**The Debye temperature of crystals of two elements: looking for a match**

The task is to find, among 16 crystals of two elements, one whose Debye temperature equals 444.44 K to within 20.00 K. Candidates are calculated one after another with r2SCAN, using the unnamed plane-wave code. For each candidate, the mean atomic mass is available in advance, as shown here.

\begin{tabular}{lrr}
\hline
candidate & structure & mean atomic mass (u) \\
\hline
SiPb & NiAs type & 118 \\
GeC & wurtzite & 42 \\
Si5Ge & C2/m & 36 \\
SrSi2 & CdI2 type & 48 \\
SiGe5 & P-3m1 & 65 \\
SiSn & NiAs type & 73 \\
Ti3Ru2 & I4/mmm & 69 \\
MoP2 & C2/m & 53 \\
TiW2 & I4/mmm & 139 \\
LaIn3 & Cu3Au type & 121 \\
Ta3Si & Pm-3n & 143 \\
TaW3 & P4\_2/mmc & 183 \\
TaC & zinc blende & 96 \\
V2Co & I4/mcm & 54 \\
CuIr & P4/mmm & 128 \\
SiSn & P2\_1 & 73 \\
\hline
\end{tabular}

In crystals of two elements, as earlier calculations show, a higher mean atomic mass mostly coincides with a lower Debye temperature. The search takes this tendency as its guide. The first candidate is LaIn3, whose Debye temperature comes out as 224.48 K. Too low, then. Moving to a lower mean atomic mass leads to SiGe5 (65 u), for which the calculation returns 405.35 K. The target should lie near a mean atomic mass of 53 u, by a straight line through the last two results. MoP2 has 53 u, the nearest value left. The calculation gives 618.91 K. The last result lies above the target, which points to a crystal with a higher mean atomic mass. V2Co, at 54 u, produces 435.99 K. With this value close to 444.44 K, the search has found its crystal after four runs.